Screening crystals that contain silver for a chosen elastic constant C11

Goal: among 12 crystals that contain silver, find one whose elastic constant C11 is 189.86 GPa within 5.00 GPa. Calculations use PBEsol in VASP, one crystal at a time.

The table lists the volume per atom of each candidate from earlier calculations.

```
candidate   structure  volume per atom (Å³)
Al2AgAsSe2      I-4m2                  23.8
KAgF4          I4/mcm                  16.6
MgAg        CsCl type                  17.7
GaAg2Au         P-6m2                  16.6
Na3AgO2          R-3m                  19.6
AlGaAg2Se4        I-4                  24.2
AgAuSn         I4/mmm                  19.7
TiAlCoAg         P4mm                  14.0
AlNiAg2         F-43m                  14.5
Zn2AgAu       Heusler                  15.2
LiAg2PS4        I-42m                  20.5
AlAg          WC type                  16.2
```

In crystals that contain silver, a lower elastic constant C11 mostly goes with a larger volume per atom, according to earlier results. This guides the search.

The first candidate is KAgF4. Its elastic constant C11 comes out as 33.78 GPa.

Below target. TiAlCoAg has a smaller volume per atom, 14.0 Å³, and gives 195.74 GPa.

A line through the last two points suggests a volume per atom of roughly 14.1 Å³. Among those left, AlNiAg2 is closest at 14.5 Å³ and gives 139.74 GPa.

Summary: no hit. Expected volume per atom: between 14.0 Å³ and 14.5 Å³, based on the results and the search rule. Untried candidates in that range: none. Closest result: TiAlCoAg, with 195.74 GPa.